Searching among crystals that contain copper for a given mean nearest-neighbour distance

The search concerns 11 crystals that contain copper, and the goal is a mean nearest-neighbour distance of 2.420 Å, within 0.030 Å. With r2SCAN in the unnamed code, the candidates are calculated one at a time.

Each candidate's mean atomic mass is known beforehand and appears in the table below.

| candidate | structure | mean atomic mass (u) |
|---|---|---|
| Hf2CoCu | P4/mmm | 119.9 |
| CuAu3 | Cmmm | 163.6 |
| Ti3Ta3Cu2Ru4 | P-3m1 | 101.5 |
| Zr3Al3Cu2Pt | P-62m | 75.2 |
| Cu2HgSnSe4 | I-42m | 95.3 |
| CuCrO2 | C2/m | 36.9 |
| Al2CuAg | Heusler | 56.3 |
| Cu2AgAsSe4 | I-42m | 78.2 |
| GaTlCu2S4 | I-42m | 66.2 |
| Al6CuW | P4/mmm | 51.2 |
| Cu2PbO2 | I4_1/amd | 73.3 |

Among crystals that contain copper, a higher mean atomic mass has mostly gone together with a larger mean nearest-neighbour distance in earlier results, and the search makes use of this.

For CuCrO2, the first candidate, the calculation gives 1.875 Å. Below the target as it is, this result calls for a crystal with a higher mean atomic mass. The choice falls on Ti3Ta3Cu2Ru4, with 101.5 u, which gives 2.665 Å. According to a straight line through the two most recent results, the target corresponds to a mean atomic mass of about 81.5 u. Of the crystals not yet calculated, Cu2AgAsSe4, with 78.2 u, lies nearest, and it gives 2.430 Å. That matches the target of 2.420 Å within the tolerance, so this is the crystal that was looked for.